We seek, among 14 crystals that contain sulfur, a crystal whose Debye temperature is 482 K, to within 10 K. Candidates are calculated one after another with PET-OMAD-S in UPET. Earlier calculations give the mean nearest-neighbour distance of every candidate. These values are collected in the following table.

| candidate | structure | mean nearest-neighbour distance (Å) |
|---|---|---|
| BeAg2SiS4 | P1 | 2.19 |
| Pb5Se3S2 | C2/m | 2.99 |
| Ge4TeSe2S | C2/m | 2.76 |
| Li2Ga2Se3S | Cm | 2.35 |
| OsS2 | Pa-3 | 2.28 |
| Cu3AgGe2S6 | P1 | 2.25 |
| Mg2Zn2TeS3 | P3m1 | 2.42 |
| Li3PSe2S2 | P-42m | 2.25 |
| Al2GaCu3S6 | C2/m | 2.19 |
| YTi2S4I | P4/mmm | 2.45 |
| Mg2CdHg3S6 | Cm | 2.48 |
| InCdAsS | R3m | 2.56 |
| ZnBeS2 | P3m1 | 2.16 |
| NbAg3Te2S2 | Cmm2 | 2.48 |

Among crystals that contain sulfur, a larger mean nearest-neighbour distance has in earlier results mostly gone together with a lower Debye temperature. The search draws on this tendency. A first calculation for Pb5Se3S2 gives a Debye temperature of 188 K. Since the value is too low, the next candidate should have a smaller mean nearest-neighbour distance. For Cu3AgGe2S6 (2.25 Å), the result is 288 K. Too low a result points to a crystal with a smaller mean nearest-neighbour distance. The choice is ZnBeS2, with 2.16 Å. It yields 472 K. This value is close enough to the target of 482 K. The search among the crystals ends here.